For BaLiGaP2 (I-4m2), the strain along [001] under uniaxial stress is varied until the uniaxial stress is within 0.20 GPa of 1.55 GPa. The runs use PBE+D3 in GPAW. Only the following settings can be computed: -2, -1, +1 and +2 %.

The search begins at +1 %, which gives 0.81 GPa. The next run uses +2 % and gives 1.63 GPa. It was chosen because the value so far is too low and more stretching needs more tensile stress. This is within the tolerance, and the search ends here.